Out of 11 crystals that contain silicon, one is sought whose band gap equals 0.84 eV within 0.20 eV. The band gap is computed candidate by candidate with PBE in Quantum ESPRESSO. For each candidate, earlier calculations provide the mean nearest-neighbour distance. They are summarised below.

| candidate | mean nearest-neighbour distance (Å) |
|---|---|
| Y2Si2O7 (C2/m) | 1.7533 |
| SrSi2 (I4/mmm) | 2.5039 |
| Si5P6O25 (R-3) | 1.5648 |
| HfSi2O6 (C2) | 1.6632 |
| Si3SnC4 (Amm2) | 1.9248 |
| CoPd2Si6 (I4/mmm) | 2.4139 |
| Na2AlGaSi4O12 (C2) | 1.7357 |
| SiO2 (Pna2_1) | 1.6258 |
| HfSiGe2O8 (C2) | 1.7208 |
| ZnIn6SiN8 (P3m1) | 1.9906 |
| BaAlSi (P-6m2) | 2.8606 |

In crystals that contain silicon, the band gap and the mean nearest-neighbour distance have mostly varied in opposite directions in earlier results. The search relies on this tendency when choosing candidates.

The search starts with Na2AlGaSi4O12, which gives 4.65 eV. The result is above the target. Moving to a larger mean nearest-neighbour distance leads to CoPd2Si6, whose mean nearest-neighbour distance is 2.4139 Å. The calculation gives 0.00 eV. The target lies above this value. The next crystal should have a smaller mean nearest-neighbour distance, and ZnIn6SiN8, at 1.9906 Å, is chosen. Its result is 0.00 eV. Since the result is too low, a candidate with a smaller mean nearest-neighbour distance is chosen. Si3SnC4 has a mean nearest-neighbour distance of 1.9248 Å and gives 0.88 eV. This crystal meets the target of 0.84 eV within the tolerance. Four runs were needed in total.